Calculations with PBE, run in Quantum ESPRESSO 7.5, are used to find the biaxial strain in the (001) plane that brings the mean nearest-neighbour distance of CrMoN2 (Pmm2) to 2.085 Å, allowing 0.001 Å either way. The choice is limited, as the calculations can be carried out only at -1, 0, +1 and +2 %.

A first calculation at +1 % comes out at 2.104 Å. So far the value is too high. Since stretching a crystal usually moves its atoms apart, the next setting to try is -1 %, which gives 2.085 Å. Close enough to the target of 2.085 Å, that result ends the search.